We looked for the pressure at which Ta2MoO8 (Cmm2) has a mean nearest-neighbour distance of 1.8758 Å, to within 0.0020 Å, using PBEsol in VASP. Runs were only possible at 0, 5, 10 and 15 GPa.

The search began at 0 GPa. The result was 1.8853 Å. Because pressure usually brings the atoms closer together and the last result was too high, the next setting followed directly: 5 GPa. Its run gave 1.8754 Å. That result met the target of 1.8758 Å, and no further runs were made. Exactly 1.8758 Å would lie at about 4.80 GPa, interpolated between the runs.